The pressure is sought at which the minimum direct gap of NaHf2BiO6 (P4/mmm) comes to 2.56 eV, within 0.01 eV. The minimum direct gap is calculated with PBEsol in GPAW. Restriction: the setting is limited to 0, 5, 10 and 20 GPa.

First run, at 0 GPa: 2.51 eV. The starting setting was at one end of the range, and it fell short. Hence only settings on the opposite side are left, and 10 GPa is tried next, giving 2.60 eV. Estimate (straight line, last two runs): 5.6 GPa. Available setting closest to it: 5 GPa, with 2.56 eV. This is close enough to the target, and the search ends here after three runs.